Which of the crystals of four elements meets a band gap target

The search covers 10 crystals of four elements. Sought: a band gap of 0.75 eV within 0.10 eV, calculated with r2SCAN+D4 in VASP, one candidate per run. Formation energy of each candidate, from earlier calculations:

| candidate | structure | formation energy (eV/atom) |
|---|---|---|
| Be4CdSe2S3 | R3m | −0.9785 |
| AlGa4As3N2 | R3m | −0.3220 |
| Bi4Se3SCl4 | Pm | −0.8076 |
| RbCaIBr2 | Pmma | −2.2243 |
| AlGa3BiAs3 | Amm2 | −0.3067 |
| Ag6AsPO6 | R3 | −0.8458 |
| AlGa3As3P | Amm2 | −0.4941 |
| Mg3Bi2S2Cl8 | C2/m | −1.4123 |
| AlGa3SbAs3 | Amm2 | −0.3942 |
| BiSbBr2O2 | Imma | −1.3256 |

For crystals of four elements, formation energy and band gap have mostly moved in opposite directions in earlier results: a higher formation energy, a smaller band gap. Candidates are picked accordingly.

The first candidate, Bi4Se3SCl4, gives 2.02 eV.

A higher formation energy should lower the result. Candidate AlGa3BiAs3 (−0.3067 eV/atom) gives 0.00 eV.

A straight line through the last two results puts the target at a formation energy of about −0.4927 eV/atom. Nearest among those left: AlGa3As3P (−0.4941 eV/atom), giving 1.45 eV.

The last two results, joined by a straight line, place the target near a formation energy of −0.4036 eV/atom. Of the remaining candidates, AlGa3SbAs3 (−0.3942 eV/atom) is closest. Result 0.70 eV.

This crystal is the one sought. Search complete.